### Finding the biaxial strain in the (0001) plane at which Na2WSnO6 (R-3) reaches a wanted band gap

The task is to find the biaxial strain in the (0001) plane that brings the band gap of Na2WSnO6 (R-3) to 2.74 eV within 0.01 eV. I use PBEsol in GPAW for each run. Only the following settings can be computed: -1.5, -0.75, 0, +0.75 and +1.5 %.

The first run, at +0.75 %, gives 2.80 eV. The value is above the target. To learn which direction lowers it, I run a second point at 0 % and get 2.86 eV. A linear estimate from the last two runs puts the target at about +1.50 %. I use the nearest setting, +1.5 %, and obtain 2.74 eV. With this I have met the target of 2.74 eV after three runs.